## Screening antimony-doped crystals by change in volume per atom

Our target is a change in volume per atom of 5.3 %, with a tolerance of 0.2 %, somewhere among 13 antimony-doped crystals. We calculate the candidates one by one with PBEsol in VASP.

Earlier calculations have already provided the distance to the site's neighbours of these candidates. They are listed here.

```
candidate  crystal structure                                                                defect  mean distance to neighbours (Å)
Li2GePbS4              I-42m                                            Sb-doped, cell of 32 atoms                           2.4630
Si9Ge                    R3m                                            Sb-doped, cell of 40 atoms                           2.5607
Mg2Ge           antifluorite                                            Sb-doped, cell of 24 atoms                           2.9284
HfNbO4                 P-4m2                                            Sb-doped, cell of 24 atoms                           2.3565
AgBiTe2                 R-3m                                            Sb-doped, cell of 28 atoms                           2.9931
ZnSnSe2                   Pm                                            Sb-doped, cell of 32 atoms                           3.2534
Si4GeC3                 Amm2                                            Sb-doped, cell of 32 atoms                           2.4132
Ge3PbO8                 Immm                                            Sb-doped, cell of 24 atoms                           2.0150
GeSn3O8                 Pmmm                                            Sb-doped, cell of 24 atoms                           2.0361
Be3CdSe3S                R3m                                            Sb-doped, cell of 32 atoms                           2.4180
Cd3TeSeS                P3m1  Sb-doped, −1.5% biaxial strain in the (0001) plane, cell of 24 atoms                           2.7380
YAl2Ru3               P6/mmm                                            Sb-doped, cell of 36 atoms                           2.5716
ZrCoBi          half-Heusler                                            Sb-doped, cell of 24 atoms                           2.6110
```

For antimony-doped crystals, earlier results suggest that the change in volume per atom is mostly smaller when the distance to the site's neighbours is larger. The choice of candidates follows this trend.

The first candidate is Sb-doped ZnSnSe2, and its change in volume per atom comes out as -0.8 %. The result is below the target. We move to a crystal with a smaller distance to the site's neighbours, Sb-doped GeSn3O8 at 2.0361 Å, and obtain 1.8 %. Too low, so we choose a smaller distance to the site's neighbours. The next candidate is Sb-doped Ge3PbO8 (2.0150 Å), which gives 5.2 %. Since this matches 5.3 % within the tolerance, the search ends with this crystal.